**Target minimum direct gap search across crystals that contain silver**

Goal: find which of 10 crystals that contain silver has a minimum direct gap of 2.42 eV, within 0.09 eV. We calculate the minimum direct gap one candidate at a time with r2SCAN+D3(BJ) in GPAW. We take structures that were relaxed beforehand with PBEsol, not with the method of these calculations. Known beforehand for all candidates, the mean atomic mass is:

| candidate | structure | mean atomic mass (u) |
|---|---|---|
| CuAg2Br3 | P-3m1 | 86.5 |
| AlAgO2 | R-3m | 41.7 |
| In5AgS8 | F-43m | 67.0 |
| KAgCl2 | Cm | 54.5 |
| NaAgCl2 | R3m | 50.4 |
| KAg2PS4 | I-42m | 51.8 |
| ZnAg2SnS4 | I-42m | 66.0 |
| Cu3AgO2 | R-3m | 55.1 |
| K2GaAgCl6 | Fm-3m | 46.8 |
| LiAgCl2 | R3m | 46.4 |

Earlier results for crystals that contain silver show that those with a higher mean atomic mass mostly have a smaller minimum direct gap. This guides the choice of candidates.

Starting candidate ZnAg2SnS4. Result: 0.56 eV.

The result lies below the target. Next is AlAgO2, whose mean atomic mass is lower (41.7 u), and it yields 3.33 eV.

From the last two results, a straight line places the target at a mean atomic mass of about 49.7 u. NaAgCl2, with 50.4 u, lies closest and yields 2.46 eV.

This crystal is the one the search looks for, so it stops here.